Which pressure brings the volume per atom of H4CN2O (P-42_1m) to 8.04 Å³, within 0.08 Å³, was established by successive CHGNet 0.3.0+D3(BJ) calculations with the chgnet package. Calculations are available only at 0, 2, 4 and 6 GPa, so the search is confined to these settings.

A first run at 6 GPa produces 7.24 Å³.

Because pressure lowers the volume per atom, a result that is too low points to the side of the range where 2 GPa lies, and the run at that setting gave 8.08 Å³.

That result falls within the tolerance, which brought the search to an end.